At which biaxial strain in the (0001) plane does the strain normal to the plane of AlGa4As4P (R3m) come to 0.516 %, within 0.090 %? Calculations with PBEsol, performed in VASP 6.6.1, are used to answer this. Only the following settings can be evaluated: -2, -1, +1 and +2 %.

The starting point is -2 %. The result there is 0.980 %. With the result too high, the next setting is chosen on the side indicated by physics: a crystal that is stretched in a plane usually gets thinner across it. The run at +1 % returns -0.472 %. Drawing a straight line through the two most recent results gives an estimate of about -1.0 %. At -1 %, the nearest setting available, the value is 0.486 %. The result agrees with the target of 0.516 % within the tolerance, so no further runs are needed.